This part searches for a value of the pressure that brings the mean nearest-neighbour distance of Al2InP3 (P3m1) to 2.3271 Å. Results within 0.0030 Å count as a match. The method is MACE-MPA-0+D3(BJ), and the program is MACE. The set of possible settings is 0, 2, 4, 6 and 8 GPa, and no others can be run.

I started at 0 GPa. This gives 2.3857 Å. So far the result is too high. Since pressure usually brings the atoms closer together, the next setting should be 2 GPa. The run with 2 GPa gives 2.3689 Å.

The last step went the right way but not far enough. The next run is therefore at 4 GPa, further on. It gives 2.3533 Å. A linear estimate from the last two runs puts the target near 7.4 GPa. The closest setting I can use is 8 GPa. The result there is 2.3254 Å. The result matches 2.3271 Å within the tolerance. So the search stops after four runs.